Finding the share of S replaced by Te at which In2SeS (R3m) reached the lattice parameter a we wanted

We wanted to find the share of S replaced by Te at which In2SeS (R3m) had a lattice parameter a of 7.008 Å, give or take 0.020 Å. For that we ran PET-OMat-S+D3(BJ) in UPET 0.3.1. Only the settings 0, 33.3, 66.7 and 100 % are admissible for the calculations.

We opened with a run at 0 %. It returned 6.870 Å. That first run, at the outermost setting, gave a value that was too low. Nothing lay past it, so we went the other way to 66.7 %, and the result was 7.122 Å. The linear estimate from the last two runs put the target at about 37 %, so we went to 33.3 %, the nearest available setting. That gave 6.994 Å. That was within the tolerance, so we stopped there.